**Selection of films with (10-10) faces with a given ionisation energy**

This section looks for an ionisation energy of 5.800 eV, to within 0.070 eV, among 11 films with (10-10) faces. The ionisation energy of each candidate is computed separately with PBEsol in VASP. Earlier calculations give the band gap for every candidate, as shown in the following table.

\begin{tabular}{lrrr}
\hline
candidate & crystal structure & film & band gap (eV) \\
\hline
CuH(10-10) & wurtzite & 9.8 Å & 0.483 \\
Pb4SeS3(10-10) & R-3m & 3.6 Å & 0.754 \\
ZnSe(10-10) & P6\_3mc & 3.5 Å & 2.121 \\
CdSe(10-10) & – & 11 Å, Se at the surface & 1.132 \\
Ge3Sn(10-10) & P-3m1 & 3.6 Å, H-capped & 1.087 \\
Sc2GaN3(10-10) & P-3m1 & 8.1 Å & 0.806 \\
ScAl2GaO6(10-10) & P-3m1 & 10.9 Å & 2.399 \\
Cd4Se3S(10-10) & – & 15 Å, S at the surface & 1.064 \\
Ba3BrCl5(10-10) & – & 14 Å, Br at the surface & 4.366 \\
GaSb(10-10) & – & 8 Å, Sb at the surface & 0.467 \\
AlGaCu2O4(10-10) & P-3m1 & 7.6 Å & 0.917 \\
\hline
\end{tabular}

Since earlier results for films with (10-10) faces mostly pair a larger band gap with a higher ionisation energy, the candidates are chosen accordingly.

1. We start with ScAl2GaO6(10-10), which gives 6.096 eV.
2. Being above the target, this calls for a smaller band gap. ZnSe(10-10), at 2.121 eV, gives 5.772 eV.

This crystal meets the target of 5.800 eV within the tolerance, and the search stops.